# Finding the wanted band gap among crystals that contain phosphorus

You want to know which of 12 crystals that contain phosphorus comes to a band gap of 1.491 eV, give or take 0.070 eV. I work through them one at a time with LDA in ABINIT 10.8.3. The structures come from an earlier relaxation with PBEsol, not with the method used here. For each candidate, the mean atomic mass is already known. The table gives it.

| candidate | structure | mean atomic mass (u) |
|---|---|---|
| GaInBP3 | P3m1 | 48 |
| Al2AsP | P3m1 | 40 |
| Al4SbAsP2 | Pmm2 | 46 |
| Ga3P2N | P3m1 | 48 |
| KAg2PS4 | I-42m | 52 |
| GaSb2AsP2 | I-4m2 | 75 |
| NbP2 | C2/m | 52 |
| GaInP2 | P-4m2 | 62 |
| BPO4 | P3_121 | 18 |
| Li3P | P6_3/mmc | 13 |
| NaLi5P2 | P3m1 | 15 |
| Ca2PCl | P3m1 | 37 |

The choice follows a trend from earlier results for crystals that contain phosphorus: a higher mean atomic mass mostly comes with a smaller band gap.

For Ca2PCl, the first candidate, the band gap comes out at 1.802 eV. Since the result lies above the target, I pick Al4SbAsP2, whose mean atomic mass is higher at 46 u. It gives 0.465 eV. From the last two results, a straight line gives about 39 u for the mean atomic mass. I take Al2AsP (40 u), the nearest candidate left, and get 1.597 eV. After three runs, the search ends without a match. The results so far and the rule behind the search point to a crystal with a mean atomic mass between 40 u and 46 u, but none of the untried candidates lies in that range. The closest value comes from Al2AsP, at 1.597 eV.